# Selecting one of the crystals of 5 elements by its density of states near the Fermi level

The density of states near the Fermi level of 10 crystals of 5 elements is not yet known. One with 0.23 states/eV per atom, within 0.02 states/eV per atom, is wanted. They are calculated one at a time with PBEsol in the unnamed code. Earlier calculations give the mean nearest-neighbour distance for each candidate. They are listed below.

```
candidate      structure  mean nearest-neighbour distance (Å)
Co3W3Si2GeSn          Pm                                2.325
Sr2CoCu2S2O2      I4/mmm                                2.258
BaSrZrNbO6          Pmmm                                2.198
CdCu2PbTeS3           Cm                                2.380
Sr2Ti2As2OF2      I4/mmm                                2.352
AlGaCo2Cu2Ru2       P4mm                                2.478
Au4SiPbSb2P2        Amm2                                2.417
Nb3Co3Si2GeSn         Pm                                2.372
ZrHfTa2NbC5         Imm2                                2.234
GaB3Sb2AsP            Pm                                2.130
```

The candidates are crystals of 5 elements. In earlier results for such crystals, a larger mean nearest-neighbour distance mostly went with a higher density of states near the Fermi level. This rule guides the search. GaB3Sb2AsP goes first and gives 0.16 states/eV per atom. The result lies below the target. Next is BaSrZrNbO6, with a larger mean nearest-neighbour distance of 2.198 Å. It gives 0.24 states/eV per atom. This is the crystal sought. The search took two runs.